### Screening films with (100) faces that contain oxygen for a target electron affinity

Search among 14 films with (100) faces that contain oxygen for an electron affinity of 4.8 eV, tolerance 0.1 eV. Method: r2SCAN in the unnamed code, one candidate per run.

Mean nearest-neighbour distance for each candidate, known from earlier calculations:

| candidate | crystal structure | film | mean nearest-neighbour distance (Å) |
|---|---|---|---|
| Sc2O3(100) | C2/m | 11.3 Å | 2.043 |
| KLaTi2O6(100) | I-42m | 5.5 Å | 1.972 |
| LaTaO4(100) | I-4m2 | 10.0 Å | 2.005 |
| LiLaTiO4(100) | P4/nmm | 7.5 Å | 1.995 |
| LaClO(100) | P4/nmm | 8.3 Å | 2.548 |
| Sr2ZrSnO6(100) | P4/mbm | 5.8 Å | 2.084 |
| AlGaO3(100) | C2/m | 6.0 Å | 1.805 |
| SiGeO4(100) | P2_1 | 13.0 Å | 1.625 |
| BiVO4(100) | I4_1/amd | 11.0 Å | 1.806 |
| Sr2TaGaO6(100) | I4/m | 8.3 Å | 2.020 |
| Ca2SnO4(100) | Pbam | 8.6 Å | 2.123 |
| TaVO5(100) | Pmn2_1 | 5.6 Å | 1.758 |
| BaCu2PbO3(100) | – | 13 Å, Pb at the surface | 1.971 |
| SrCu2O3(100) | Pmmn | 8.0 Å | 1.979 |

For films with (100) faces that contain oxygen, earlier results show a trend: those with a larger mean nearest-neighbour distance mostly have a smaller electron affinity. The search uses this.

The first run is on Ca2SnO4(100). It gives 3.7 eV. The result is below target. We move to a smaller mean nearest-neighbour distance and pick BaCu2PbO3(100) (1.971 Å). Result: 3.1 eV. For BaCu2PbO3(100) the result moved away from the target. The mean nearest-neighbour distance is a rough guide only. We continue. Since the value is too low, we look for a smaller mean nearest-neighbour distance. SiGeO4(100) has 1.625 Å, and its result is 5.2 eV. By a straight line through the last two results, the target lies near 1.691 Å in mean nearest-neighbour distance. TaVO5(100) is closest at 1.758 Å. It gives 4.7 eV. This crystal fits the target 4.8 eV. The search ends here, after four runs.